### TiNbN2 (P4/mmm): determination of the biaxial strain in the (100) plane that yields a target mean nearest-neighbour distance

This section describes a search for the biaxial strain in the (100) plane that brings the mean nearest-neighbour distance of TiNbN2 (P4/mmm) to 2.179 Å, with a tolerance of 0.002 Å. All runs use rev-vdW-DF2 in CP2K 2026.2. No setting other than -2, -1, 0, +1 and +2 % can be used in a run.

The first run is made at 0 % and gives 2.171 Å. So far the result is too low. It is known that stretching a crystal usually moves its atoms apart. The search is therefore moved to +1 %, and 2.174 Å is obtained. A linear estimate places the target at about +2.7 %. Since +2 % is the nearest setting available, the next run is made there, with a result of 2.178 Å. The target is thereby met within the tolerance, so no further runs are made.